To locate the share of S replaced by Se giving a volume per atom of 20.8 Å³ (within 0.2 Å³) for Li3PS4 (I-42m), a series of SevenNet-0+D3(BJ) calculations was run in SevenNet. The grid of settings comprised 0, 25, 50, 75 and 100 % only.

A first calculation was made at 0 % and gave 18.5 Å³. A value that was too low came from the first run, which used an extreme setting. The remaining settings all lay on one side, so 50 % was taken next, with a result of 20.2 Å³. The straight line through the previous two runs crossed the target at about 68 %. At 75 %, the setting nearest to this, the value was 20.9 Å³. The target was met at 75 %, where the calculation gave 20.9 Å³.